## Finding a crystal with a chosen effective hole mass among crystals that contain molybdenum

Target: effective hole mass of 0.948 mₑ ± 0.030 mₑ among 12 crystals that contain molybdenum. Candidates are calculated one by one with PBE+D3(BJ) in GPAW.

Known minimum direct gaps of the candidates, from earlier calculations:

| candidate | minimum direct gap (eV) |
|---|---|
| Mo3TeSe4S (Cm) | 1.171 |
| TaReMo2S8 (Pmm2) | 1.397 |
| Mo3Te2Se3S (Cm) | 1.172 |
| W3MoS8 (P-6m2) | 1.482 |
| MoTeSe (Pmma) | 0.795 |
| W3MoTe4Se4 (Cm) | 0.849 |
| MoTeSe (Cm) | 0.963 |
| W2MoTeS5 (Cm) | 1.467 |
| MoSeS (R3m) | 1.652 |
| WMoSe4 (P-3m1) | 1.305 |
| W2Mo2TeS7 (P3m1) | 1.096 |
| WMoSe3S (Cm) | 1.270 |

The choice of candidates follows a trend seen earlier for crystals that contain molybdenum. Those with a larger minimum direct gap mostly have a smaller effective hole mass.

The search starts at W3MoS8, which gives an effective hole mass of 0.667 mₑ.

To bring the value up, WMoSe3S is chosen for its smaller minimum direct gap (1.270 eV). Result: 0.857 mₑ.

A straight line through the last two results puts the target at a minimum direct gap of about 1.168 eV. Nearest remaining: Mo3TeSe4S (1.171 eV), which gives 0.954 mₑ.

That is within the tolerance around the target of 0.948 mₑ, so this crystal is the answer. The search took three runs.